Identification of a crystal with a prescribed formation energy among crystals that contain calcium

Among 10 crystals that contain calcium, the one with a formation energy of −0.4859 eV/atom, within 0.1000 eV/atom, is sought. The formation energy is calculated for one candidate at a time with PBE in SIESTA 5.4.2.

For each candidate, the volume per atom has been obtained in earlier calculations. These values are collected in the table below.

```
candidate            volume per atom (Å³)
Ca2CrCl2O2 (I4/mmm)                  17.0
CaF2 (fluorite)                      13.9
Ca2SnO4 (Pbam)                       13.6
BaCaMg2Zn2 (Amm2)                    25.9
Ca2NbFeO6 (P4/mmm)                   12.3
CaMgSO (R3m)                         16.2
CaZnO2 (P-6m2)                       14.3
CaNb2PbO6 (P4/mmm)                   13.4
CaLaMg4 (F-43m)                      28.1
CaW2PbS6 (P4/mmm)                    21.5
```

In earlier results for crystals that contain calcium, the volume per atom and the formation energy mostly increase together. This relation, limited to crystals that contain calcium, served as a guide in the search.

The calculation for CaNb2PbO6, chosen as the first candidate, gives −2.4570 eV/atom.

A crystal with a larger volume per atom is required because the result lies below the target. CaW2PbS6, with a volume per atom of 21.5 Å³, is calculated next and gives −0.5559 eV/atom.

As this value lies within the tolerance of the target, the search among the crystals was concluded with this candidate.